The strain along [0001] under uniaxial stress at which Zn2Cd3O5 (R-3m) has a density of 7.483 g/cm³ (tolerance 0.005 g/cm³) is determined from a series of PBE calculations with the unnamed code. Calculations are available only at -1, 0, +1 and +2 %.

At 0 %, the calculation yields 7.500 g/cm³. The result is too high. The next setting, +2 %, was taken on the side indicated by the fact that stretching a crystal usually lowers its density. It gave 7.447 g/cm³. The straight line through the previous two results meets the target at roughly +0.6 %, so the next run is at +1 %, the closest setting available. It gives 7.474 g/cm³. The target 7.483 g/cm³ lies between the results for 0 % and +1 %, which are adjacent settings. Neither is within the tolerance. Of the two, +1 % is closer (7.474 g/cm³). A straight line between them gives about +0.7 % for the target.

All runs described above are listed below in the order in which they were carried out.

| strain (%) | density (g/cm³) |
|---|---|
| 0 | 7.500 |
| 2 | 7.447 |
| 1 | 7.474 |